There are 10 crystals of space group P3m1 that contain phosphorus to choose from. The target is an elastic constant C11 of 124.5 GPa, with a tolerance of 2.0 GPa. The candidates are calculated one after another with PET-OMat-S in UPET.

For each candidate, the formation energy is already known from earlier work. The table shows these values.

| candidate | formation energy (eV/atom) |
|---|---|
| MgCd2AsP | −0.203 |
| HgSiPN | 0.128 |
| MnNiPI | −0.115 |
| Al3As2P | −0.521 |
| In3As2P | −0.226 |
| Ga3As2P | −0.353 |
| Al3Ga2InP6 | −0.471 |
| Al6AsP5 | −0.597 |
| GaTlAsP | −0.027 |
| Al3AsPN | −0.511 |

The choice of candidate follows earlier results. For crystals of space group P3m1 that contain phosphorus, the elastic constant C11 mostly falls as the formation energy rises. The first candidate is MgCd2AsP. Its elastic constant C11 comes out as 83.9 GPa. Since the value is too low, the search moves to a lower formation energy. The next candidate is Al3AsPN, with −0.511 eV/atom. It gives 127.5 GPa. A straight line through the last two results puts the target at a formation energy of about −0.490 eV/atom. Of the remaining candidates, Al3Ga2InP6 comes nearest, with −0.471 eV/atom. It gives 135.3 GPa. For Al3Ga2InP6, the value went further from the target. This does not fit the rule of thumb. The formation energy alone does not decide the result. I continued the search. Since the value is too high, the search moves to a higher formation energy. The next candidate is Ga3As2P, with −0.353 eV/atom. It gives 124.7 GPa. This crystal meets the target. No further candidates need to be checked.